The task is to tune the share of Ga replaced by Al for GaInN2 (Pm) until its lattice parameter b is 3.334 Å, give or take 0.003 Å. Each run is a SevenNet-0 calculation in SevenNet 0.13.0. Only 0, 25, 50, 75 and 100 % can be used as settings.

The search begins at 0 %, where the value is 3.388 Å.

The first run used the setting at one end of the range, and its value came out too high. Only settings on one side remain, so 25 % is next. It gives 3.372 Å.

The linear estimate from the last two runs is about 84 %. We take 75 %, the closest available setting. The result is 3.345 Å.

The last two runs define a straight line. It meets the target at roughly 95 %. At 100 %, the nearest setting, we get 3.332 Å.

That is close enough to 3.334 Å. We stop here.

All runs so far are collected in the table below, in order.

```json
[
  {"share replaced (%)": 0, "b (Å)": 3.388},
  {"share replaced (%)": 25, "b (Å)": 3.372},
  {"share replaced (%)": 75, "b (Å)": 3.345},
  {"share replaced (%)": 100, "b (Å)": 3.332}
]
```